**Screening crystals that contain arsenic for a given density**

We search 9 crystals that contain arsenic for a density of 5.45 g/cm³, allowing 0.20 g/cm³. The density of each candidate is computed separately with optB86b-vdW in VASP 6.6.1.

The mean atomic masses of the candidates, known in advance, are:

| candidate | structure | mean atomic mass (u) |
|---|---|---|
| GaAs | zinc blende | 72.3 |
| Ga6SbAs3P2 | P3m1 | 68.9 |
| AlAs | wurtzite | 51.0 |
| InAs | wurtzite | 94.9 |
| WAsBr | P-3m1 | 112.9 |
| GaAs | wurtzite | 72.3 |
| K4CdAsP | R3m | 53.5 |
| BAs | wurtzite | 42.9 |
| TaNbAsP | Imm2 | 94.9 |

For crystals that contain arsenic, earlier results link a higher mean atomic mass to a higher density in most cases. Candidates are picked with this in mind.

The calculation for GaAs (wurtzite), the first candidate, yields a density of 5.17 g/cm³. The result falls short of the target. We move to a higher mean atomic mass and take InAs (94.9 u), which yields 5.44 g/cm³. This is within the tolerance, so this crystal is the one sought.